The task is to find the pressure at which the lattice parameter c of ZrIn2S2N2 (P-6m2) reaches 11.3666 Å, within 0.0100 Å. Each run is a PBE calculation in Quantum ESPRESSO. Calculations can be performed at 0, 2, 4 and 8 GPa only.

A first calculation at 0 GPa gives 11.4315 Å. 2 GPa is chosen next because the value is too high and pressure usually shortens the lattice parameters. The calculation returns 11.3648 Å. This value is close enough to the target, and the search stops here. Interpolation between the runs places the exact value of 11.3666 Å at about 1.95 GPa.